The aim is to find which of 13 crystals that contain aluminium has a density of 5.148 g/cm³, to within 0.400 g/cm³. The density is calculated with r2SCAN+SOC in the unnamed code, one candidate at a time. Each candidate is listed below together with its mean atomic mass, which is already known.

```
candidate  structure  mean atomic mass (u)
TiTaAl4         Amm2                    56
AlGaW2S8          Cm                    60
Nb2AlC          R-3m                    56
Al5Cu         I4/mcm                    33
AlGa3PN3        P3m1                    39
AlCu2           Cmcm                    51
Ta2Al3Co        R-3m                    84
AlAu5          P-62m                   169
AlWN2           P3m1                    60
Y3Mg2Al        P-3m1                    57
AlIr       CsCl type                   110
Al5Cu           Pmmm                    33
AlPd3         I4/mcm                    87
```

In earlier results for crystals that contain aluminium, a higher density was mostly found where the mean atomic mass was higher. This relation, limited to crystals that contain aluminium, is used to select candidates.

1. First, Nb2AlC is calculated, giving a density of 6.299 g/cm³.
2. Since the result exceeds the target, AlCu2 is chosen next for its lower mean atomic mass of 51 u. Its value is 6.926 g/cm³.
3. The result for AlCu2 moved away from the target, against the rule of thumb, so mean atomic mass is not all that counts. The search continues. Since the result exceeds the target, Al5Cu (I4/mcm) is chosen next for its lower mean atomic mass of 33 u. Its value is 3.409 g/cm³.
4. A linear estimate based on the last two results puts the required mean atomic mass at about 42 u. The nearest candidate left is AlGa3PN3, with 39 u, and the calculation gives 4.920 g/cm³.

The crystal sought has therefore been found, after four runs.